Which pressure gives NbMoO5 (Amm2) a lattice parameter a of 3.7866 Å, to within 0.0020 Å? This is determined by calculations with PBE in the unnamed plane-wave code. Only the settings 0, 2, 4, 6 and 8 GPa are available for runs.

At 0 GPa, the result is 3.8222 Å.
Because pressure usually shortens the lattice parameters, a value that is too high calls for a move toward 2 GPa. That run gives 3.8113 Å.
From the last two runs, a linear estimate gives roughly 6.5 GPa. The closest setting that can be used is 6 GPa. It yields 3.7906 Å.
Not yet far enough. The search continues to 8 GPa, where the result is 3.7804 Å.
Between the neighbouring settings 6 GPa and 8 GPa the result passes through 3.7866 Å, yet neither is within tolerance. The nearer of the two is 6 GPa, giving 3.7906 Å. The linear estimate for the target is about 6.8 GPa.